## On the strain along [0001] under uniaxial stress required for a given uniaxial stress of Si5Pb (P3m1)

The task is to find the strain along [0001] under uniaxial stress at which the uniaxial stress of Si5Pb (P3m1) reaches 1.1 GPa, within 0.2 GPa. This is answered by calculations with MACE-MPA-0 in MACE 0.3.16. Runs are possible at -2.4, -1.2, +1.2 and +2.4 %, and at no intermediate or other setting.

At -2.4 %, the first calculation yields -2.4 GPa. It is known that more stretching needs more tensile stress. As the value so far is too low, the next setting lies on the side this indicates, and the run at -1.2 % gives -1.2 GPa. The straight line through the two most recent results meets the target at roughly +1.1 %. At +1.2 %, the nearest setting available, the result is 1.2 GPa. The result agrees with the target of 1.1 GPa within the tolerance, so the search is complete after three runs.